### The minimum direct gap of crystals of space group Cm: a targeted search

Which of 9 crystals of space group Cm has a minimum direct gap of 0.531 eV, within 0.080 eV? The candidates are calculated one by one with PBEsol in SIESTA 5.4.2.

For each candidate, the mean nearest-neighbour distance has been obtained in earlier calculations. These values are as follows.

```
candidate	mean nearest-neighbour distance (Å)
Ga3AlN4	1.926
AlIn3P4	2.463
Ge2Sn2Te3Se	2.861
Zr2TiGeO8	1.899
Mn2CuSbSe4	2.468
ScAl2In3N6	1.996
CdHgSn2Te4	2.872
Al2AsN	2.052
MgZnSn2O6	2.017
```

Among crystals of space group Cm, a larger mean nearest-neighbour distance has mostly gone with a smaller minimum direct gap in earlier results, and the search makes use of this.

The first crystal calculated is Ge2Sn2Te3Se, with the result 0.388 eV. Since the value is too low, a candidate with a smaller mean nearest-neighbour distance follows, namely Mn2CuSbSe4 with 2.468 Å. The calculation gives 0.515 eV. The search is complete, since this crystal meets the target, 0.531 eV.